At what strain along [001] under uniaxial stress does the density of YN (rock salt) reach 5.80 g/cm³, to within 0.01 g/cm³? We answer this with TM calculations in VASP 6.6.1. Since calculations could be done at -0.75, 0, +0.75 and +1.5 % only, the question must be answered among these values.

At 0 %, the starting point, the result is 5.86 g/cm³. With the value too high, the relevant fact is that stretching a crystal usually lowers its density. Accordingly the next run uses +1.5 %, giving 5.80 g/cm³. Since this is within the tolerance of the target value, the search is complete after two runs.